**On the biaxial strain in the (0001) plane required for a given density of Si5SnC6 (P3m1)**

For Si5SnC6 (P3m1), the biaxial strain in the (0001) plane is sought at which the density comes to 3.804 g/cm³, within 0.020 g/cm³. Each run is a calculation with GFN1-xTB in tblite 0.8.0. The set of settings at which calculations were possible is limited to -2.4, -1.2, 0, +1.2 and +2.4 %.

A first run is made at 0 %, giving 3.952 g/cm³.

At this stage the result is too high. It is known that stretching a crystal usually lowers its density, and the search therefore moves to +2.4 %. This setting gives 3.802 g/cm³.

This value meets the target of 3.804 g/cm³ within the tolerance, so no further runs are required.